To determine the pressure at which YNi2B2C (I4/mmm) attains a volume per atom of 10.142 Å³, within 0.040 Å³, a series of PBE calculations was carried out in GPAW. Only the settings 0, 5, 10 and 15 GPa can be examined, as the runs are restricted to these values.

A first run at 0 GPa produces 10.879 Å³. Because pressure lowers the volume per atom, a result that is too high points to the side of the range where 10 GPa lies, and the run at that setting gave 10.360 Å³. Drawing a straight line through the last two points suggests a setting of about 14.2 GPa. The calculation at 15 GPa, the nearest possible value, gives 10.143 Å³. This lies within the tolerance, and the search ended there.